### The biaxial strain in the (100) plane at which AlNi2Sb (P4mm) reaches a target mean nearest-neighbour distance

We look for the biaxial strain in the (100) plane that brings the mean nearest-neighbour distance of AlNi2Sb (P4mm) to 2.4367 Å within 0.0040 Å, using PBE in VASP. The set of possible settings consists of -3, -1.5, 0, +1.5 and +3 % and nothing in between.

The search begins at 0 %, which gives 2.4670 Å. We know that stretching a crystal usually moves its atoms apart. With the current value too high, this points to -1.5 %, which yields 2.4387 Å. This matches the target 2.4367 Å within the tolerance, so no further run is needed. The search uses two runs.